## Setting the uniaxial stress of CoNi3Si8 (Cmmm) through the strain along [001] under uniaxial stress

For CoNi3Si8 (Cmmm), the strain along [001] under uniaxial stress is sought at which the uniaxial stress comes to 2.524 GPa within 0.500 GPa. The runs use MACE-MPA-0 in MACE 0.3.16. Calculations are available only at the following settings: -3, -1.5, +1.5 and +3 %.

A first run is made at -3 %. It gives -4.877 GPa. Because more stretching needs more tensile stress and the value so far is too low, -1.5 % is the setting to try next. It gives -2.519 GPa. A linear estimate from the last two runs points to about +1.7 %. The closest setting available is +1.5 %, which gives 2.447 GPa. At +1.5 %, the result of 2.447 GPa meets the target. In all, three runs were made.